Target: a mean nearest-neighbour distance of 2.51 Å, within 0.05 Å, from a pool of 12 crystals of three elements. Each run covers one candidate, using HSEsol in VASP.

The candidates and their known mean atomic masses are as follows.

```
candidate                 mean atomic mass (u)
Sn2PbSe3 (P-3m1)                         113.6
Al2TeS (P4/mmm)                           53.4
ZnSnAs2 (I-42d)                           83.5
Hg2SeS (P-4m2)                           128.1
MgAuSb (half-Heusler)                    114.3
TiNiGe (half-Heusler)                     59.7
CsNa2As (Heusler)                         63.5
KMgF3 (cubic perovskite)                  24.1
CsNa2Bi (Heusler)                         97.0
ZnCdTe2 (Pmc2_1)                         108.2
YGaO3 (R3c)                               41.3
ZnGeAs2 (I-42d)                           72.0
```

Guiding the search is a trend seen earlier in crystals of three elements, whose members with a higher mean atomic mass mostly show a larger mean nearest-neighbour distance.

First up is CsNa2Bi: 3.51 Å. The value lies above the target. Next is KMgF3, whose mean atomic mass of 24.1 u is lower, and it gives 2.14 Å. A straight line through the last two results puts the target at a mean atomic mass of about 43.8 u. Of the candidates left, YGaO3 comes nearest with 41.3 u, and it gives 1.99 Å. With YGaO3, the value moved away from the target despite the rule of thumb. Since mean atomic mass does not settle it alone, the search continues. Since the result falls short, the next pick has a higher mean atomic mass: ZnGeAs2 at 72.0 u, yielding 2.43 Å. The linear estimate from the last two results is a mean atomic mass of about 77.6 u. ZnSnAs2, with 83.5 u, is nearest among those left and gives 2.49 Å. The search is therefore over: this crystal meets 2.51 Å.